This entry searches 8 crystals of space group R-3m for one whose minimum direct gap is 2.08 eV to within 0.06 eV. Candidates are calculated one after another with r2SCAN+rVV10, using VASP 6.6.1. The following table gives, for each candidate, the mean nearest-neighbour distance obtained in earlier calculations.

```
candidate  mean nearest-neighbour distance (Å)
Bi2Se3                                  2.9002
InS                                     2.5237
LaOF                                    2.4611
As2Te2Se                                2.8061
AlSiSe                                  2.4066
Sb2Te2Se                                2.9893
ZnTe                                    2.6480
Bi2Te2Se                                3.0572
```

The choice is guided by earlier results for crystals of space group R-3m, in which the minimum direct gap mostly falls as the mean nearest-neighbour distance rises. First to be calculated is ZnTe, which comes out at 1.23 eV. Since the result lies below the target, the next candidate should have a smaller mean nearest-neighbour distance. The crystal InS, with 2.5237 Å, gives 1.17 eV. With InS the value went the wrong way, despite what the mean nearest-neighbour distance suggested, so more than the mean nearest-neighbour distance is at work here. Further candidates follow. As the result is too low, the search moves to a smaller mean nearest-neighbour distance and takes AlSiSe (2.4066 Å), which comes out at 2.06 eV. This meets the target of 2.08 eV within the tolerance, so this crystal is the match, after three runs.